Screening crystals that contain indium for a target Young's modulus

The task is to identify, among 14 crystals that contain indium, one with a Young's modulus of 144.8 GPa within 8.0 GPa. Calculations with MACE-MPA-0 in MACE are carried out for one candidate at a time.

The mean nearest-neighbour distance of each candidate is known from earlier calculations and is listed below.

| candidate | structure | mean nearest-neighbour distance (Å) |
|---|---|---|
| SrInSn | P6_3/mmc | 3.08 |
| In2SeS | Pmn2_1 | 2.59 |
| LuScAlInO6 | R3 | 2.01 |
| Ga3In5Ir4 | P-43m | 2.69 |
| TmInAu2 | Heusler | 3.01 |
| MgZnGa2In2O8 | Pm | 2.01 |
| Sc8AlInN10 | P4/m | 2.19 |
| In4SbAsP2 | Cm | 2.63 |
| GaIn2SbAs2 | I-4m2 | 2.64 |
| AlIn5Ag6O12 | P-31m | 2.10 |
| Al4GaIn2P7 | Imm2 | 2.41 |
| YScIn2N4 | R3m | 2.34 |
| AlGaIn6P8 | Pm | 2.51 |
| Ti4In2BO | P-3m1 | 2.36 |

Earlier results for crystals that contain indium show that those with a larger mean nearest-neighbour distance mostly have a lower Young's modulus, and this guides the choice of candidates.

The search started from LuScAlInO6, for which the calculated Young's modulus is 204.5 GPa.

The result lies above the target. Accordingly, YScIn2N4 was selected, whose mean nearest-neighbour distance of 2.34 Å is larger. Its calculation yielded 233.6 GPa.

The outcome for YScIn2N4 departs from the rule of thumb, as it moved away from the target. This shows that mean nearest-neighbour distance alone does not decide the matter. The search goes on. Since the value exceeds the target, the next candidate was chosen with a larger mean nearest-neighbour distance. This is Ga3In5Ir4, at 2.69 Å, and the result was 28.6 GPa.

From a linear estimate through the last two points, a mean nearest-neighbour distance of about 2.49 Å is expected to meet the target. AlGaIn6P8, with 2.51 Å, lies closest, and it gave 80.8 GPa.

A linear estimate from the last two results suggests a mean nearest-neighbour distance of roughly 2.29 Å. The closest remaining candidate is Ti4In2BO, with 2.36 Å, whose calculation yielded 146.1 GPa.

This crystal meets the requirement, and the search is accordingly closed.